Selecting among crystals that contain fluorine by band gap

There are 8 crystals that contain fluorine to choose from. The aim is a band gap of 10.664 eV, within 0.300 eV. Candidates are calculated one after the other with DD-RSH-CAM in VASP. The crystal structures had been relaxed beforehand with a different method, r2SCAN.

We know the mean atomic mass of each candidate in advance. The table shows these values.

```
candidate,structure,mean atomic mass (u)
La2HSe2F,P-6m2,76
La2HS2F,P-6m2,60
CaCdF4,P4/mmm,38
CaF2,fluorite,26
ZnAgF3,cubic perovskite,46
La2HSeSF,P3m1,68
CdF2,fluorite,50
ZnTlF3,cubic perovskite,65
```

For crystals that contain fluorine, earlier results link mean atomic mass and band gap. When the mean atomic mass is higher, the band gap is mostly smaller. This guides the search.

The first candidate is La2HS2F. Its band gap comes out at 3.259 eV. Since the result is too low, the next candidate has a lower mean atomic mass. It is CaCdF4, whose mean atomic mass is 38 u. The calculation gives 9.815 eV. The value is too low. We therefore choose a crystal with a lower mean atomic mass. That crystal is CaF2, with 26 u. It gives 13.251 eV. This search did not find a suitable crystal. For the target of 10.664 eV, the wanted mean atomic mass should lie between 26 u and 38 u. This range follows from the results so far and from the rule used in the search. No candidate still to be tried falls in it. The closest result in three runs was 9.815 eV, found for CaCdF4.